**Selecting among crystals of space group Pmmn that contain sulfur a crystal with a chosen band gap**

This section shows how to search a set of 8 crystals of space group Pmmn that contain sulfur for a band gap of 0.88 eV, within 0.05 eV. The band gap of each candidate is calculated in turn with rev-vdW-DF2 in VASP.

Before we begin, it is helpful to see the mean nearest-neighbour distance of each candidate. The values in the table come from earlier calculations.

| candidate | mean nearest-neighbour distance (Å) |
|---|---|
| CrSBr | 2.422 |
| GaSBr | 2.460 |
| RhSBr | 2.407 |
| VWS4 | 2.366 |
| CoSBr | 2.287 |
| NiSBr | 2.293 |
| BiSBr | 2.849 |
| WMoS4 | 2.411 |

For crystals of space group Pmmn that contain sulfur, earlier results suggest a simple rule: where the mean nearest-neighbour distance is larger, the band gap is mostly larger as well. We let this rule guide the search.

1. We begin with RhSBr. Its band gap comes out as 0.00 eV.
2. Since the value is too low, the next candidate should have a larger mean nearest-neighbour distance. We take BiSBr (2.849 Å) and find 1.39 eV.
3. Since the value is too high, the next candidate should have a smaller mean nearest-neighbour distance. We take GaSBr (2.460 Å) and find 1.36 eV.
4. The result lies above the target. We therefore turn to WMoS4, which has a smaller mean nearest-neighbour distance of 2.411 Å, and obtain 0.87 eV.

With this result we have found the crystal we were looking for, and no further candidates need to be examined.